The aim is to find, among 9 crystals that contain mercury, one with a band gap of 1.82 eV within 0.07 eV. Candidates are calculated one by one using LAK in VASP 6.6.1. These calculations start from structures that had already been relaxed with LDA.

The table below gives the known mean atomic mass of every candidate.

| candidate | structure | mean atomic mass (u) |
|---|---|---|
| CdHgPF | P-6m2 | 90.74 |
| HgH2 | rutile | 67.54 |
| CsHgSbSe3 | Cmc2_1 | 115.36 |
| Zn5HgSe6 | P3m1 | 83.44 |
| CdHg5Te3S3 | P3m1 | 132.86 |
| Zn5HgS6 | P3m1 | 59.99 |
| Cs2Hg2Sb2Se3S3 | Cm | 103.63 |
| Zn5HgTe6 | P3m1 | 107.76 |
| CsHgSbS3 | Cmc2_1 | 91.91 |

Among crystals that contain mercury, a higher mean atomic mass has mostly gone with a smaller band gap in earlier results. The search uses this to decide which candidate to try.

The first candidate is CdHg5Te3S3, with a calculated band gap of 0.00 eV. Too low. The next choice is HgH2, whose mean atomic mass of 67.54 u is lower, and it yields 1.86 eV. This crystal meets the target of 1.82 eV, which concludes the search after two runs.